Among 12 calcium-doped crystals, the one with a change in volume per atom of 1.949 %, within 0.200 %, was sought by calculating one candidate after another with MACE-MPA-0 in MACE 0.3.16. The table below lists the distance to the site's neighbours of each candidate, as known from earlier calculations.

```
candidate  crystal structure                      defect  mean distance to neighbours (Å)
BaWO4                 I4_1/a  Ca-doped, cell of 24 atoms                            2.649
LaSb               rock salt  Ca-doped, cell of 32 atoms                            3.298
YAlO3                    R32  Ca-doped, cell of 40 atoms                            2.399
MgO                rock salt  Ca-doped, cell of 54 atoms                            2.244
Sr2ZrTiO6               I4/m  Ca-doped, cell of 30 atoms                            2.845
LuScSi2O7                 C2  Ca-doped, cell of 44 atoms                            2.365
TaFePb2O6              Fm-3m  Ca-doped, cell of 40 atoms                            2.169
Sr2HfO4                 Pbam  Ca-doped, cell of 28 atoms                            2.530
SrHfC3N6                  R3  Ca-doped, cell of 44 atoms                            2.481
ZnO                 wurtzite  Ca-doped, cell of 36 atoms                            2.205
SnS2                I4_1/amd  Ca-doped, cell of 24 atoms                            2.834
BaIr2P2               I4/mmm  Ca-doped, cell of 25 atoms                            3.622
```

Since earlier results for calcium-doped crystals mostly pair a larger distance to the site's neighbours with a smaller change in volume per atom, candidates were chosen with this in mind.

1. The first candidate is Ca-doped YAlO3, whose change in volume per atom comes out as 0.333 %.
2. The value is too low, which points to a crystal with a smaller distance to the site's neighbours, and Ca-doped TaFePb2O6, whose distance to the site's neighbours is 2.169 Å, yields 3.009 %.
3. From a straight line through the last two results, the target should lie at a distance to the site's neighbours of about 2.260 Å. Among the remaining crystals, Ca-doped MgO, at 2.244 Å, is closest and gives 1.802 %.

At 1.802 %, the result for Ca-doped MgO meets the target of 1.949 %, which ends the search after three runs.